Locating the thickness of a film with (10-10) faces at which AlN (wurtzite) attains a target electron affinity

Calculations with LDA (SIESTA) are used to find the thickness of a film with (10-10) faces that brings the electron affinity of AlN (wurtzite) to 3.24 eV, within 0.01 eV. The calculations used structures relaxed at the PBEsol level. Calculations are available only at the following settings: 5.4, 8.1, 10.8 and 13.5 Å.

An initial run at 10.8 Å gives 3.14 eV. This is below the target. A second run at 5.4 Å establishes the direction and gives 3.29 eV. The target lies between the results at 5.4 Å and 10.8 Å. The intermediate setting 8.1 Å gives 3.23 eV. This meets the target of 3.24 eV within tolerance, and the search stops.